Matching a chosen ionisation energy within films with (0001) faces

We are looking for a crystal with an ionisation energy of 6.47 eV, give or take 0.06 eV, among 10 films with (0001) faces. Each candidate is calculated in turn with PBE+D3(BJ), using CP2K 2026.2. The geometries used here come from an earlier relaxation with PBEsol.

Earlier calculations give the following values of band gap for the candidates.

| candidate | crystal structure | film | band gap (eV) |
|---|---|---|---|
| Si3N4(0001) | P6_3/m | 7.3 Å | 1.95 |
| GeSn(0001) | R-3m | 7.1 Å, H-capped | 0.24 |
| Ga3NO3(0001) | P6_3/m | 7.8 Å | 0.76 |
| Lu2O3(0001) | P-3m1 | 5.7 Å | 3.42 |
| Ga2O3(0001) | R-3c | 4.5 Å | 2.45 |
| In2S3(0001) | R-3c | 5.9 Å | 1.39 |
| AlInTe3(0001) | R-3 | 19.5 Å | 0.19 |
| GaInO3(0001) | R-3 | 9.4 Å | 1.94 |
| SiO2(0001) | P3_221 | 7.3 Å | 3.62 |
| Al2O3(0001) | R-3c | 8.7 Å | 4.92 |

For films with (0001) faces, earlier data show a higher ionisation energy mostly accompanying a larger band gap. That trend informs which candidate comes next.

First up is GeSn(0001), which gives 4.68 eV. Since that is too low, Ga2O3(0001) is run next for its larger band gap (2.45 eV). It gives 6.25 eV. Below target, hence a candidate with a larger band gap: SiO2(0001), with 3.62 eV, giving 8.55 eV. That is too high, so a crystal with a smaller band gap is next: Lu2O3(0001), whose band gap is 3.42 eV. It gives 6.48 eV. This is the crystal we were looking for, so the search stops here.